## Finding the thickness of a film with (110) faces that gives RbNaF2 (P4/mmm) a chosen surface energy

Our goal is a surface energy of 0.04 J/m² for RbNaF2 (P4/mmm), within 0.01 J/m², and the setting we can change is the thickness of a film with (110) faces. We find it by running PET-MAD-S 1.6 calculations in UPET 0.3.1. Before we look for an answer, keep in mind that calculations can only be run at a fixed set of settings, namely 5.3, 7.9, 10.6 and 13.2 Å.

To start, we run the calculation at 5.3 Å. It gives 0.10 J/m².

With 10.6 Å, the next run gives 0.01 J/m². We chose this setting because the first run, made at one end of the range, gave a value that was too high, which leaves only the settings on one side.

The target lies between the results at 5.3 Å and 10.6 Å, so the next run is at 7.9 Å, which lies between them. It gives 0.04 J/m².

This is within the tolerance, so we stop. In total the search needed three runs.